### Finding a crystal with a given minimum direct gap among crystals that contain phosphorus

Which crystal has a minimum direct gap of 9.0 eV, within 0.1 eV? There are 11 crystals that contain phosphorus to choose from. We calculate the minimum direct gap for one at a time, with G0W0@PBE in ABINIT. The structures used here come from an earlier relaxation with r2SCAN.

Each candidate comes with a known mean atomic mass, shown in the table.

```
candidate    structure  mean atomic mass (u)
AlPO4              I-4                    20
AlBP2            P-4m2                    25
GaP        zinc blende                    50
Ga2InAsP2         P3m1                    65
InPO4             Cmmm                    35
RuP2              Pnnm                    54
InP        zinc blende                    73
GaBP2            P-4m2                    36
KSnP            P6_3mc                    63
AlP           wurtzite                    29
Ga3AsP2           P3m1                    58
```

Earlier results for crystals that contain phosphorus show that those with a higher mean atomic mass mostly have a smaller minimum direct gap. We use this to choose the next candidate. The first candidate is Ga3AsP2. Its minimum direct gap comes out as 1.8 eV. The value is below the target. The next candidate should have a lower mean atomic mass. We take AlPO4, whose mean atomic mass is 20 u. The result is 9.0 eV. So this is the crystal we wanted. The search took two runs.